We searched 14 crystals that contain germanium for one with a minimum direct gap of 0.53 eV, to within 0.10 eV. Candidates were calculated one after the other with PBE in CP2K. Earlier calculations give the volume per atom of every candidate. These values are collected in the table below.

```
candidate   structure  volume per atom (Å³)
GeSnTeSe           P1                 29.97
ZrGeO4        P-42_1m                 11.47
Ge3Sn2Te5          Cm                 30.97
GeO2             Pccn                 16.72
Ge5SnN8           I-4                 12.39
GeO2             Pa-3                  9.21
Zn4Si3GeN8        P-4                 10.86
Si11Ge3          Imm2                 21.09
ZnGeCS           Pmm2                 16.18
Si3Ge3SnC          Cm                 20.34
GeO2           C222_1                 16.97
Ge4Te2SeS        Pmm2                 25.39
Sr6SiGeO2        Imm2                 26.59
GeSnCO            R3m                 15.43
```

For crystals that contain germanium, earlier results indicate that the minimum direct gap is mostly smaller where the volume per atom is larger. The choice of candidates follows this trend.

The first candidate is Sr6SiGeO2, whose minimum direct gap comes out as 0.17 eV. This is too low, so the next candidate should have a smaller volume per atom. We chose Ge4Te2SeS, with a volume per atom of 25.39 Å³, which gives 0.25 eV. The value lies below the target. A crystal with a smaller volume per atom is therefore next: Si11Ge3, whose volume per atom is 21.09 Å³. It gives 0.52 eV. This crystal therefore meets the requirement, and no further candidates need to be calculated.